At which thickness of a film with (001) faces does HfO2 (I4_1/amd) have a minimum direct gap of 3.84 eV? A deviation of up to 0.02 eV is accepted. The search uses PBEsol calculations run in VASP. The set of accessible settings is limited to 5.2, 7.8, 10.5 and 13.1 Å.

A first run at 13.1 Å gives 3.67 eV. The first run used a setting at one end of the range. Its result was too low. Only settings on one side now remain. The next run uses 10.5 Å. It gives 3.72 eV.

The last change helped but fell short. The next setting, 7.8 Å, lies further in the same direction. It gives 3.84 eV. This matches the target of 3.84 eV closely enough. The search ends.